**A screen of barium-doped crystals for a given substitution energy**

The task is to find a crystal with a substitution energy of 4.152 eV, within 0.300 eV. There are 12 barium-doped crystals to choose from. We calculate them one by one with PET-OMat-S in UPET 0.3.1.

Earlier calculations give the change in volume per atom of each candidate. The table below lists them.

| candidate | crystal structure | defect | change in volume (%) |
|---|---|---|---|
| LaAgO2 | R-3m | Ba-doped, cell of 28 atoms | 2.5 |
| ThWB4 | Cmmm | Ba-doped, cell of 24 atoms | 2.2 |
| CsCdF3 | R-3m | Ba-doped, +3% biaxial strain in the (111) plane, cell of 40 atoms | -0.4 |
| Y2O3 | P-3m1 | Ba-doped, cell of 45 atoms | 3.3 |
| NaLiNb2O6 | R3 | Ba-doped, cell of 40 atoms | 5.6 |
| LaPt5 | P6/mmm | Ba-doped, cell of 36 atoms | 0.7 |
| Cs | hcp | Ba-doped, cell of 36 atoms | -1.7 |
| SrCaTi2O6 | I-42m | Ba-doped, cell of 40 atoms | 1.1 |
| SrSi2 | P4_132 | Ba-doped, cell of 48 atoms | 0.6 |
| SrTiO3 | cubic perovskite | Ba-doped, cell of 40 atoms | 0.9 |
| LaYO3 | R32 | Ba-doped, cell of 30 atoms | 3.3 |
| CsO2 | I4/mmm | Ba-doped, cell of 24 atoms | -4.9 |

Earlier results hold a useful hint for barium-doped crystals. Those with a larger change in volume per atom tend to have a higher substitution energy. So the change in volume per atom guides the search.

We begin with Ba-doped CsO2 and obtain -2.497 eV.

The value is below the target. Next comes Ba-doped ThWB4, whose change in volume per atom is larger at 2.2 %. The result is 3.790 eV.

Linear estimate puts the change in volume per atom at about 2.6 %, so Ba-doped LaAgO2 (2.5 %) is next. It gives 3.407 eV.

This goes against our guide. The result for Ba-doped LaAgO2 is further from the target. Clearly the change in volume per atom does not decide everything. The search goes on. We need to go up, so we try a larger change in volume per atom: Ba-doped Y2O3 at 3.3 %, which gives 4.275 eV.

The result is close enough to 4.152 eV, and the search stops here.